Finding the share of W replaced by Mo at which HfWN2 (P-6m2) reaches a target density of states near the Fermi level

Target: a density of states near the Fermi level of 0.54 states/eV per atom ± 0.01 states/eV per atom for HfWN2 (P-6m2). Runs with PBEsol in Quantum ESPRESSO 7.5 vary the share of W replaced by Mo until the target is met. Runs are possible only at 0, 33.3, 66.7 and 100 %.

We start at 66.7 % and get 0.48 states/eV per atom.

That is too low. One run does not show which way to go, so a second run follows at 33.3 %. It gives 0.40 states/eV per atom.

A straight line through the last two runs reaches the target near 92 %. The nearest available setting is 100 %, which gives 0.54 states/eV per atom.

The result is close enough to the target of 0.54 states/eV per atom. The search stops here.